A search was made for the biaxial strain in the (0001) plane that brought the density of Al3AsPN (P3m1) to 3.28 g/cm³, within 0.01 g/cm³, using calculations with PBEsol in VASP 6.6.1. Runs were possible only at the following settings: -2.4, -1.6, -0.8 and 0 %.

The first run, at -0.8 %, gave 3.20 g/cm³. The current value was too low, and because stretching a crystal usually lowers its density, the search turned to the side this implied. At -1.6 % the result was 3.23 g/cm³. A straight line through the last two results reached the target at about -2.93 %. The nearest available setting was -2.4 %, which gave 3.27 g/cm³. This met the target of 3.28 g/cm³ within the tolerance, and no further runs were made.